For CuO (P4_2/mmc), the biaxial strain in the (001) plane required for a density of 6.01 g/cm³ within 0.02 g/cm³ is located by successive SevenNet-l3i5 runs in SevenNet. Calculations are available only at the following settings: -2.4, -1.2, 0, +1.2 and +2.4 %.

The first run, at 0 %, gives 5.93 g/cm³.

It is known that stretching a crystal usually lowers its density. As the value so far is too low, the search moves to −1.2 %, which gives 6.02 g/cm³.

The target is met at −1.2 % with 6.02 g/cm³, after two runs in total.

Interpolating between the calculated points, 6.01 g/cm³ is reached at about −1.07 %.